Using PBEsol in GPAW with local orbitals, candidates from 8 films that contain antimony are calculated one after another until one has an electron affinity of 3.09 eV, within 0.03 eV. Structural relaxation used a different method, PBE.

Candidates and their band gap, known from earlier calculations:

| candidate | crystal structure | film | band gap (eV) |
|---|---|---|---|
| SrZn2Sb2(11-20) | P-3m1 | 4.6 Å | 1.28 |
| Ga5Sb3As2(110) | – | 11 Å, As at the surface | 0.38 |
| GaInSb2(11-20) | P3m1 | 9.1 Å | 0.97 |
| Al2SbAs(11-20) | P3m1 | 6.3 Å | 0.60 |
| Ga5Sb3P2(110) | – | 11 Å, P at the surface | 0.15 |
| GaSb(110) | – | 11 Å, Sb at the surface | 0.43 |
| Ga5SbP4(100) | Imm2 | 8.0 Å | 1.16 |
| Ga5Bi2Sb3(110) | – | 11 Å, Bi at the surface | 0.32 |

Earlier results show a pattern for films that contain antimony. Those with a larger band gap mostly have a smaller electron affinity, which guides the next pick. GaInSb2(11-20) is run first and yields 3.72 eV. That is too high, so a crystal with a larger band gap is next: SrZn2Sb2(11-20), at 1.28 eV. It gives 3.10 eV. SrZn2Sb2(11-20) hits the target of 3.09 eV with 3.10 eV, after two runs.